This experiment determines, with PBEsol in GPAW, the biaxial strain in the (001) plane at which ZrHfGe2O8 (I-4) has a density within 0.010 g/cm³ of 7.244 g/cm³. No setting other than -3, -2, -1 and 0 % can be used in the runs.

First setting: −1 %. Result: 7.323 g/cm³. At this stage the result is too high, and stretching a crystal usually lowers its density. Setting 0 % is therefore run next. It gives 7.242 g/cm³. That lies within the tolerance, and no further runs are needed. Exactly 7.244 g/cm³ would, by interpolation, correspond to about −0.02 %.